For SiGe5N8 (Pm), we look for the biaxial strain in the (001) plane that gives a volume per atom of 12.062 Å³ within 0.010 Å³, using LDA calculations in GPAW. Runs are possible only at 0, +0.5, +1 and +1.5 %, and the search therefore stays within this set.

Starting at 0 %, we find 11.922 Å³.

The current value is too low. Since stretching a crystal usually gives it more volume, the search moves to +0.5 %, which gives 11.990 Å³.

The last two runs define a line that meets the target at roughly +1.03 %. We take the nearest setting, +1 %, and get 12.057 Å³.

With this result inside the tolerance around the target of 12.062 Å³, the search concludes after three runs.

The table below lists all runs described above, in the order in which we make them.

| strain (%) | volume per atom (Å³) |
|---|---|
| 0 | 11.922 |
| 0.5 | 11.990 |
| 1 | 12.057 |